Which biaxial strain in the (0001) plane gives the target in-plane stress in Al2AsP (P3m1)

At which biaxial strain in the (0001) plane does the in-plane stress of Al2AsP (P3m1) reach -3.275 GPa, to within 0.300 GPa? Calculations with GFN1-xTB in tblite 0.8.0 answer this. Runs are possible only at -2, -1, +1 and +2 %.

First run at -1 %: the result is -1.532 GPa.

So far the result is too high. It is known that more stretching needs more tensile stress. The search therefore moves to -2 %, which gives -3.177 GPa.

The run at -2 % gives -3.177 GPa, which meets the target of -3.275 GPa.